A search over share of Sb replaced by As for the wanted lattice parameter c of GaIn5Sb5P (Cm)

Which share of Sb replaced by As brings the lattice parameter c of GaIn5Sb5P (Cm) to 12.6772 Å? We accept anything within 0.0700 Å. To find out, we run SevenNet-l3i5 in SevenNet 0.13.0. Nothing between the listed points is computed. The available settings are 0, 20, 60, 80 and 100 %.

We start at 0 %. The result is 13.0018 Å.

With the extreme setting yielding an excessive value in the first run, the remaining candidates all lie on a single side. The subsequent calculation at 20 % returns 12.8934 Å.

From a straight line through the last two runs, the target sits at roughly 60 %. Running at 60 %, the closest option, gives 12.5277 Å.

So no available setting meets the target of 12.6772 Å. The neighbours 20 % and 60 % bracket it. Both results miss the tolerance. The nearer one is 60 %, giving 12.5277 Å. A linear estimate puts the target at about 44 %.

The table below lists every run described so far. They appear in the order in which they were done.

\begin{tabular}{lr}
\hline
share replaced (\%) & c (Å) \\
\hline
0 & 13.0018 \\
20 & 12.8934 \\
60 & 12.5277 \\
\hline
\end{tabular}